Share of Se replaced by S as a route to a target lattice parameter a in PdSe2 (Pa-3)

At which share of Se replaced by S does the lattice parameter a of PdSe2 (Pa-3) reach 6.223 Å, within 0.020 Å? Calculations with r2SCAN in VASP 6.6.1 answer this. Runs could be performed at 0, 37.5, 50, 87.5 and 100 % and at no other settings.

A first calculation at 50 % gives 6.085 Å. With the result too low and no direction yet known, a second run is made at 37.5 %, giving 6.127 Å. By a linear estimate from the last two runs, the target lies at about 9 %. At 0 %, the nearest setting available, the value is 6.237 Å. The result falls within the tolerance, which concluded the search.